The task: find the pressure at which BaSe (rock salt) has a volume per atom of 37.1 Å³, to within 0.1 Å³. We compute with r2SCAN in VASP 6.6.1. The set of possible settings consists of 0, 0.5, 1 and 1.5 GPa and nothing in between.

A first run at 1.5 GPa returns 35.8 Å³. The current result is too low. We use the fact that pressure lowers the volume per atom and choose 0.5 GPa as the next setting. This run gives 36.7 Å³. Through the last two results, a straight line hits the target near 0.06 GPa. At 0 GPa, the nearest setting we can use, we get 37.1 Å³. This matches the target 37.1 Å³ within the tolerance, so no further run is needed. The search uses three runs.

All runs from the steps above appear below, in the order of calculation.

```
pressure (GPa)  volume per atom (Å³)
1.5                             35.8
0.5                             36.7
0                               37.1
```